The aim was a volume per atom of 25.562 Å³ for ZnSnS2 (P-6m2), within 0.090 Å³, by varying the pressure. Calculations used rev-vdW-DF2 in VASP. Only 0, 0.5, 1 and 1.5 GPa are available as settings for the runs.

We started at 1 GPa. This gives 26.054 Å³. It is known that pressure lowers the volume per atom. The result so far was too high, so the next setting was 1.5 GPa. This gave 25.607 Å³. The result is close enough to 25.562 Å³, so no further runs were needed.